The question is which of 12 films that contain tungsten reaches a density of states near the Fermi level of 0.97 states/eV per atom, with a tolerance of 0.03 states/eV per atom. r2SCAN calculations in the unnamed plane-wave code test one candidate at a time.

Earlier calculations give the mean nearest-neighbour distance of each candidate, as listed below.

| candidate | crystal structure | film | mean nearest-neighbour distance (Å) |
|---|---|---|---|
| W3Mo(010) | Cmmm | 4.5 Å | 2.59 |
| W2SiC(11-20) | P-6m2 | 8.9 Å | 2.21 |
| W2Mo5B14(11-20) | – | 11 Å, W at the surface | 1.94 |
| YWO4(010) | Cmmm | 10.3 Å | 1.99 |
| TiWO4(010) | Cmmm | 13.7 Å | 1.94 |
| WSiO4(100) | Cmmm | 9.5 Å | 1.82 |
| Nb5W2(100) | I4/mmm | 8.0 Å | 2.70 |
| WSiGe(100) | I4mm | 9.8 Å | 2.59 |
| V4W3(101) | I4/mmm | 9.1 Å | 2.54 |
| W3MoSi8(010) | Cmmm | 11.8 Å | 2.54 |
| Ir3W(10-10) | P6_3/mmc | 9.5 Å | 2.66 |
| Ta5RuW4(110) | P4/mmm | 6.8 Å | 2.71 |

Within films that contain tungsten, mean nearest-neighbour distance and density of states near the Fermi level mostly rise together in earlier results, with a larger mean nearest-neighbour distance giving a higher density of states near the Fermi level. This guides which candidate comes next.

The search starts with W2SiC(11-20), which gives 0.37 states/eV per atom. The result is too low. Next is Ta5RuW4(110), whose mean nearest-neighbour distance is larger at 2.71 Å, and it gives 0.97 states/eV per atom. Its result matches the target of 0.97 states/eV per atom within the tolerance, and the search stops after two runs.